The aim was to find the biaxial strain in the (010) plane that brings the density of Si9GeC2 (Cm) to 3.058 g/cm³, within a tolerance of 0.010 g/cm³, on the basis of PBEsol calculations carried out in the unnamed code. Runs can be carried out only at -3, -1.5, 0, +1.5 and +3 %, with no intermediate settings.

The search starts at 0 % with a result of 2.947 g/cm³. It is known that stretching a crystal usually lowers its density. As the value reached so far is too low, the search moves to the side this points to, where -1.5 % gives 3.005 g/cm³. A straight line through the last two runs reaches the target at about -2.9 %. The nearest available setting is -3 %, which gives 3.064 g/cm³. Since this is within the tolerance, the search is complete after three runs.